Our task concerns SnPb (I-4m2). We look for the pressure at which its lattice parameter c is 3.244 Å, within 0.008 Å. The calculations use PBE and run in VASP. Only the following settings can be chosen for a run: 0, 1, 2 and 4 GPa.

The first run is at 2 GPa. It gives 3.258 Å. The current value is too high. Here the physics helps, since pressure usually shortens the lattice parameters. The next setting is therefore 4 GPa. It gives 3.219 Å. The search ends without a match. The target is 3.244 Å. It lies between the results for 2 GPa and 4 GPa, which are neighbouring settings. Neither result is within the tolerance. 2 GPa comes closest, with 3.258 Å. By linear interpolation, the target would be reached at about 2.7 GPa.